Target: a mean nearest-neighbour distance of 2.16 Å, within 0.04 Å, from a pool of 10 crystals of space group P4/mmm. Each run covers one candidate, using r2SCAN in the unnamed code.

Each candidate's mean atomic mass is known beforehand and given below.

<table>
<tr><th>candidate</th><th>mean atomic mass (u)</th></tr>
<tr><td>ZrVC2</td><td>41.5</td></tr>
<tr><td>In2SeS</td><td>85.2</td></tr>
<tr><td>BaSrBiCl</td><td>117.3</td></tr>
<tr><td>Pb2SeS</td><td>131.4</td></tr>
<tr><td>AuPd2Sn</td><td>132.1</td></tr>
<tr><td>Sn3PbSe3S</td><td>104.0</td></tr>
<tr><td>LiSn2BiO6</td><td>54.9</td></tr>
<tr><td>SrCaGe2O6</td><td>36.9</td></tr>
<tr><td>In4AuPd</td><td>127.1</td></tr>
<tr><td>LaLu2YO6</td><td>67.4</td></tr>
</table>

The choice is guided by earlier results for crystals of space group P4/mmm: where the mean atomic mass is higher, the mean nearest-neighbour distance is mostly larger as well.

First up is In4AuPd: 2.79 Å. With the result too high, we turn to LaLu2YO6, which has a lower mean atomic mass (67.4 u). Result: 2.26 Å. A linear estimate based on the last two results gives a mean atomic mass of about 56.1 u. Of the remaining crystals, LiSn2BiO6 is closest at 54.9 u, and its result is 2.16 Å. With this result, the crystal that was looked for is found after three runs.